Here, PBEsol calculations in Quantum ESPRESSO 7.5 locate the biaxial strain in its plane that gives ZrHfS4 (single layer) a film height of 2.787 Å to within 0.005 Å. Only the settings 0, +0.75, +1.5 and +3 % are available for this search.

Starting at 0 %, the calculation gives 2.893 Å. The first result, from a setting at the end of the range, lies above the target. The remaining settings all lie on one side, and the search picks +1.5 % from them. This run returns 2.841 Å. A straight line through the last two runs reaches the target at about +3.06 %. The nearest available setting is +3 %, and it gives 2.787 Å. This result is close enough to 2.787 Å, and the search ends after three runs.